### WO3 (ReO3 type): adjusting strain along [001] under uniaxial stress to reach a wanted volume per atom

For WO3 (ReO3 type), we look for the strain along [001] under uniaxial stress that brings the volume per atom to 14.059 Å³, allowing a tolerance of 0.020 Å³. Each run is a calculation with PBEsol in VASP 6.6.1. It is worth stating the constraint explicitly: the only settings available for runs are -2, -1, 0, +1 and +2 %.

Starting at −2 %, we find 13.568 Å³.

The value so far is too low. Since stretching a crystal usually gives it more volume, the next setting should lie on the side this indicates, and so we take −1 %, which gives 13.688 Å³.

From a linear estimate based on the last two runs, the target should lie near +2.1 %. The run at +2 %, as close as the settings allow, gives 14.048 Å³.

This result is within the tolerance, so the search is finished.

The following table gathers the runs from the preceding steps, kept in their original order.

| strain (%) | volume per atom (Å³) |
|---|---|
| −2 | 13.568 |
| −1 | 13.688 |
| 2 | 14.048 |